At what share of Rb replaced by Ag does the longitudinal speed of sound of RbBr (rock salt) come to 2.587 km/s, within 0.020 km/s? Calculations with PBEsol in Quantum ESPRESSO answer this. The available settings are limited to 0, 25, 50, 75 and 100 %.

Our first try is at 25 %, which gives 2.658 km/s.

That is too high, and a single run doesn't tell us which way to go, so a second run is made at 0 %. It gives 2.601 km/s.

That is within the tolerance, so the search ends here.